### Search over biaxial strain in the (110) plane for the volume per atom of KTi2PC (P4mm)

Goal: find the biaxial strain in the (110) plane at which the volume per atom of KTi2PC (P4mm) reaches 20.8 Å³, within 0.1 Å³. Calculated with PBEsol in GPAW 26.7.0. We can compute at -2.25, -1.5, -0.75 and 0 % and at no other settings.

Run 1, at 0 %, gives 21.4 Å³. The result is too high. From physics, stretching a crystal usually gives it more volume. So the search goes to -1.5 %. It gives 20.9 Å³. That is within the tolerance. We stop here.